Finding the pressure that gives HfO2 (P4_2/nmc) a chosen elastic constant C12

We want the pressure that brings the elastic constant C12 of HfO2 (P4_2/nmc) to 266 GPa, to within 2 GPa. Calculations with PBEsol in VASP are used to find it. In this workflow the setting can take the values 0, 2.5, 5 and 7.5 GPa and nothing in between.

The search begins with a run at 0 GPa, which gives 245 GPa.

The first run used the setting at one end of the available range, and its result was too low. That leaves only the settings on one side, so the workflow moves on to 2.5 GPa, which gives 255 GPa.

A linear estimate based on the last two runs points to about 5.2 GPa. At 5 GPa, the closest setting available, we obtain 265 GPa.

This meets the target within the tolerance, and the search is complete after three runs.